# Picking one of the crystals of space group Imm2 that contain arsenic by its formation energy

Which of 10 crystals of space group Imm2 that contain arsenic has a formation energy of -0.221 eV/atom, within 0.006 eV/atom? To find out, I calculated the formation energy for one candidate at a time. I used PBEsol in the unnamed plane-wave code.

Earlier calculations give the volume per atom for every candidate. We collect them in the following table.

```
candidate   volume per atom (Å³)
Ga3As2P                   21.760
In5AsP4                   25.919
Ni4BiAs3                  15.010
In3SbAsP                  29.235
Ga5Sb2As3                 24.900
Ga3SbAsP                  23.589
Al3SbAsP                  23.928
La2Al2GaAs                23.021
Ga5As4P                   22.114
AlGa2Sb2As                26.576
```

Earlier results for crystals of space group Imm2 that contain arsenic show a trend. Those with a larger volume per atom mostly have a higher formation energy. We use this to guide the choice. The first crystal to be calculated is Ga5As4P. It gives -0.331 eV/atom. Since the value is too low, the search moves to a larger volume per atom. The next candidate is Ga5Sb2As3, with 24.900 Å³. It gives -0.218 eV/atom. This crystal meets the target. No further candidates need to be checked.